# A search of crystals that contain aluminium for a given band gap

The search covers 11 crystals that contain aluminium for a band gap of 0.39 eV ± 0.08 eV. Each candidate is calculated separately with LDA in PySCF. Structural relaxation was done separately, with r2SCAN, before these runs. Mean atomic mass is already known for each candidate:

```
candidate,structure,mean atomic mass (u)
AlCdS2Cl,P2/m,47.79
Al2CuAgO4,P-6m2,36.17
ZnAlNO,Pmc2_1,30.59
AlGaAg2S4,I-4,55.09
AlIn3As4,Cc,83.89
Al3SbAs2,I-4m2,58.76
AlInAs2,R3m,72.91
SrAl2Bi2,P6_3/mmc,111.91
AlIn2Sb2As,P3m1,95.84
Al7BN8,P3m1,19.48
Al5As3P2,I-4m2,42.16
```

For crystals that contain aluminium, earlier results link a higher mean atomic mass to a smaller band gap in most cases. This trend guides which candidate comes next. First run: AlIn2Sb2As, giving 0.00 eV. The result is below target. Next is AlIn3As4, with a lower mean atomic mass of 83.89 u, giving 0.00 eV. To raise the value, AlInAs2 (mean atomic mass 72.91 u, so lower) is tried: 0.38 eV. The target is met within the tolerance, and this crystal ends the search.